Search for the pressure that gives TaSiSnC (Pmm2) a target lattice parameter b

Target: a lattice parameter b of 3.0660 Å for TaSiSnC (Pmm2), within 0.0060 Å, reached by adjusting the pressure. Each run is a PET-OMat-S calculation in UPET. Runs are restricted to the settings 0, 2.5, 5, 7.5 and 10 GPa.

At 0 GPa, the first result is 3.1273 Å.

The value so far is too high. Since pressure usually shortens the lattice parameters, 5 GPa was run next. It gave 3.0649 Å.

The target is reached within the tolerance, and the search is stopped.

For exactly 3.0660 Å, interpolation gives about 4.91 GPa.